Which of 11 crystals of three elements has a minimum direct gap of 1.80 eV, within 0.10 eV? The minimum direct gap is calculated with mTASK in VASP 6.6.1, one candidate at a time. Relaxation of the crystal structures preceded these calculations and was carried out with r2SCAN. The mean atomic mass is already known for each candidate and is listed in the following table.

\begin{tabular}{lrr}
\hline
candidate & structure & mean atomic mass (u) \\
\hline
Ga2SeS2 & Imm2 & 56.5 \\
Ga2In3As5 & Imm2 & 85.9 \\
HfRhP & half-Heusler & 104.1 \\
Si5SnN8 & Pm & 26.5 \\
In2TeS & Pmn2\_1 & 97.3 \\
Cd3HgS4 & P3m1 & 83.3 \\
Al3InAs4 & Pmm2 & 61.9 \\
CdCN2 & R-3m & 38.1 \\
BeGeAs2 & I-42d & 57.9 \\
V2MoO8 & Cmm2 & 29.6 \\
MgZn2O3 & Cmc2\_1 & 33.8 \\
\hline
\end{tabular}

For crystals of three elements, earlier work suggests a general tendency: where the mean atomic mass is higher, the minimum direct gap is mostly smaller. The search makes use of this. Calculated first, Ga2In3As5 has a minimum direct gap of 0.77 eV. Too low, then. Moving to a lower mean atomic mass leads to Al3InAs4 (61.9 u), for which the calculation returns 2.55 eV. Too high, then. Moving to a higher mean atomic mass leads to Cd3HgS4 (83.3 u), for which the calculation returns 1.86 eV. This crystal is therefore the one sought, and the search ends here.